The question here is at which biaxial strain in the (10-10) plane the volume per atom of NiTe2 (CdI2 type) reaches 22.21 Å³, within 0.04 Å³. We answer it with PBE+D3(BJ) calculations in VASP. The available settings are limited to -1.5, -0.75, 0, +0.75 and +1.5 %.

At 0 %, the first calculation yields 21.76 Å³. Our current value is too low, and stretching a crystal usually gives it more volume. The search therefore moves to +0.75 %, which gives 21.97 Å³. The last two runs, joined by a straight line, put the target at roughly +1.61 %. At +1.5 %, the closest setting to that, the result is 22.18 Å³. The result falls within the tolerance, so the search is finished after three runs.